Using PBE in CP2K, I search for the share of Pd replaced by Ni that gives Ti2TaPd3Ge3 (Amm2) a lattice parameter b of 11.411 Å, with a tolerance of 0.020 Å. The workflow only runs at a fixed set of settings, so I can choose among 0, 33.3, 66.7 and 100 % and no other values.

Starting at 100 %, I get 10.888 Å.

Run one was made at the extreme setting and fell short of the target. With the remaining settings all on one side, 33.3 % came next. Its result was 11.416 Å. With that, the target is met and no further runs are needed.